The aim is a Fermi velocity of 13.164 ×10⁵ m/s for Au (P6_3/mmc), within 0.005 ×10⁵ m/s, and the strain along [0001] under uniaxial stress needed for it is determined by calculation (TPSS, VASP 6.6.1). The crystal structures had been relaxed with PBEsol before these calculations were made. Runs are possible at -1.5, -0.75, 0, +0.75 and +1.5 % and at no other settings.

A first run was made at 0 %, giving 13.143 ×10⁵ m/s. This value is too low, and from a single run the direction of the correction cannot be told, so a second run was made at +1.5 %. It gave 13.188 ×10⁵ m/s. A linear estimate from the last two runs places the target near +0.70 %. The closest available setting is +0.75 %, where 13.164 ×10⁵ m/s was obtained. The result lies within the tolerance of the target, and no further runs are made. In total, three runs were required.